Which pressure brings LiBSe2 (Cm) to the target lattice parameter a?

Here we search for the pressure at which the lattice parameter a of LiBSe2 (Cm) equals 6.65 Å to within 0.05 Å, using PBEsol in VASP. The settings we can compute are limited to 0, 5, 10 and 15 GPa.

The starting point is 0 GPa, with a result of 7.72 Å. So far the result is too high. We know that pressure usually shortens the lattice parameters, and that points the search toward 10 GPa. The run with 10 GPa gave 6.82 Å. The last step helped but did not go far enough, so we move on to 15 GPa. The result there is 6.64 Å. This meets the target of 6.65 Å within the tolerance, so no further runs are needed. If we interpolate between the runs, the value of exactly 6.65 Å lies at about 14.72 GPa.